## Finding the thickness of a film with (001) faces that gives CaF2 (Pnma) a chosen ionisation energy

We want to find the thickness of a film with (001) faces at which CaF2 (Pnma) has an ionisation energy of 9.09 eV, give or take 0.07 eV. To do so, we run calculations with PBEsol in GPAW. Only the following settings can be computed: 3.5, 7, 10.4 and 13.9 Å.

A first calculation at 13.9 Å yields 7.67 eV. The first run already used a setting at one end of the available range, and its result came out too low. That leaves only settings on one side to try, so the next run uses 7 Å. It gives 8.09 eV. Continuing in the same direction, to 3.5 Å, gives 9.08 eV, since the previous step had not gone far enough. That result lies within the tolerance, and the search ends here, after three runs.